Pressure as a control parameter for the volume per atom of Cs2CuBiCl6 (Fm-3m)

Calculations at the PBEsol level with the unnamed plane-wave code were used to find the pressure for which the volume per atom of Cs2CuBiCl6 (Fm-3m) equals 26.582 Å³ to within 0.200 Å³. Runs can be performed only at the settings 0, 2, 4 and 8 GPa, and no intermediate values are accessible.

The search was started at 4 GPa, where 25.455 Å³ was found. The value obtained so far was too low. Since pressure lowers the volume per atom, the search moved to 0 GPa, which gave 27.835 Å³. The target is reached at about 2.1 GPa according to a straight line through the last two results. At 2 GPa, the closest available setting, 26.497 Å³ was found. This is within the tolerance, and the search was therefore ended.

The table below gives all of the preceding runs, arranged in the order of their execution.

| pressure (GPa) | volume per atom (Å³) |
|---|---|
| 4 | 25.455 |
| 0 | 27.835 |
| 2 | 26.497 |